Here we search for the biaxial strain in the (0001) plane that gives GaCuO2 (R-3m) a band gap of 2.447 eV, to within 0.008 eV. The calculations are done with HSE06, using VASP 6.6.1. The atomic positions and cell shapes come from an earlier relaxation with PBEsol. The settings available to us are limited to -1, 0, +1 and +2 %, so the search has to stay within these values.

The first run, at −1 %, gives 2.472 eV. With 0 %, the next run gives 2.431 eV. We chose this setting because the first run, made at one end of the range, gave a value that was too high, which leaves only the settings on one side. Between −1 % and 0 % there is no further setting to try, and the target of 2.447 eV falls between their results. Since neither lies within the tolerance, no setting matches. Of the two, 0 % comes closest, giving 2.431 eV. Joining the two results by a straight line, we would reach the target at about −0.4 %.